The task is to find the strain along [111] under uniaxial stress at which AlNi (CsCl type) has a volume per atom of 12.28 Å³. A result within 0.02 Å³ counts. We use PBE in VASP 6.6.1. Our choice is limited to -1.5, 0, +1.5 and +3 %. Any other setting is outside what we can compute.

We begin with a run at 0 %. It returns 12.11 Å³. So far the value is too low. Since stretching a crystal usually gives it more volume, the search moves to +1.5 %. That run gives 12.22 Å³.

Draw a straight line through the last two runs. It reaches the target at about +2.3 %. The nearest available setting is +3 %. It gives 12.32 Å³. The search ends without a match. Settings +1.5 % and +3 % are neighbours, and the target of 12.28 Å³ falls between their results. Neither result is close enough. The nearer one is +3 %, at 12.32 Å³. Drawing a straight line between them, we would expect the target at about +2.4 %.